Problem: which of 8 sheets that contain selenium has a minimum direct gap of 0.94 eV, to within 0.03 eV? We calculate the minimum direct gap with TPSS in VASP 6.6.1, one candidate at a time. The table below lists the mean nearest-neighbour distance for each candidate, taken from earlier calculations.

```
candidate,mean nearest-neighbour distance (Å)
GaInSe2,2.582
MoTeSe,2.609
Sb2Se3,2.848
WTeSe,2.607
MoSeS,2.459
Ge2Bi2Se5,2.848
BiSbSe3,2.876
WSeS,2.458
```

Previous results for sheets that contain selenium indicate that the minimum direct gap is mostly smaller when the mean nearest-neighbour distance is larger. That helps us choose among the candidates. For WTeSe, the first crystal we calculate, the minimum direct gap is 1.45 eV. That is too high, so the next candidate has a larger mean nearest-neighbour distance: Sb2Se3, with 2.848 Å. It gives 0.93 eV. So this is the crystal we were looking for.